The question was at which pressure the lattice parameter a of AlNi (CsCl type) reaches 2.8165 Å, within 0.0030 Å. We answered it with PET-MAD-S 1.6 calculations in UPET 0.3.1. Calculations could be set up at 0, 4, 8 and 12 GPa and at no other settings.

At 0 GPa, the first calculation gave 2.8630 Å. Because pressure usually shortens the lattice parameters and the last result was too high, the next setting followed directly: 4 GPa. Its run gave 2.8382 Å.

A linear estimate from the last two runs gave about 7.5 GPa. At 8 GPa, the nearest available setting, the result was 2.8165 Å. This was close enough to 2.8165 Å, which ended the search after three runs.